I search 11 crystals that contain aluminium for a maximum zone-centre phonon frequency without LO shift of 714.1 cm⁻¹, within 20.0 cm⁻¹. Each candidate gets its own PET-MAD-S 1.6 calculation in UPET 0.3.1. From earlier calculations, the candidates have the following values of volume per atom.

```
candidate   structure  volume per atom (Å³)
AlIn3N4          Cmmm                  11.5
Al3Ga4As7         R3m                  22.9
Sc3Al2InN6       Amm2                  12.4
AlGa4P5         I-4m2                  20.3
LiY6Al          P-6m2                  27.8
Al6Sb3As2P         Pm                  25.6
Al3Ga3AsP5       Pmm2                  20.8
LiAlPI         P6_3mc                  26.4
Al4GaN5           I-4                  10.6
Al2AsP          P-4m2                  21.7
YAlO3            R-3c                  10.1
```

I let earlier results for crystals that contain aluminium guide the choice. In those, the maximum zone-centre phonon frequency without LO shift is mostly lower where the volume per atom is larger.

My first calculation is for Al3Ga3AsP5 and gives 452.2 cm⁻¹. That is too low, so I take a crystal with a smaller volume per atom next: Al4GaN5, whose volume per atom is 10.6 Å³. It gives 727.6 cm⁻¹. This meets the target 714.1 cm⁻¹ within the tolerance, and the search ends with this crystal.